For LiCoO2 (R-3m), the biaxial strain in the (0001) plane is varied until the band gap reaches 3.81 eV, within 0.01 eV. Each value comes from mBJ in VASP 6.6.1. The geometries used here were relaxed with PBEsol in a separate step. The calculations can be run at -1.5, -0.75, 0, +0.75 and +1.5 % and at no other settings.

At 0 %, the calculation gives 3.86 eV.

The result lies above the target. To find the direction, a second run at +0.75 % follows, giving 3.81 eV.

With this result inside the tolerance, the search is complete.